## Finding the isotropic strain that gives GaAs (zinc blende) a chosen shortest interatomic distance

The question is which isotropic strain brings the shortest interatomic distance of GaAs (zinc blende) to 2.415 Å, within 0.005 Å. Calculations with LDA in the unnamed code answer it. Runs are possible only at -3, -2, -1.5, -1, 0, +0.5, +1, +2, +2.5 and +3 %.

At 0 %, the first result is 2.426 Å. The value so far is too high. It is known that stretching the lattice lengthens the bonds. This points to −2 %. The run there gave 2.378 Å.

The target lies between the results at −2 % and 0 %. The next run is at −1 %, between the two. It gives 2.402 Å. The results for −1 % and 0 % straddle 2.415 Å. These settings are neighbours. Neither result is close enough. 0 % gives the nearest value, 2.426 Å. A straight line between the two results meets the target near −0.46 %.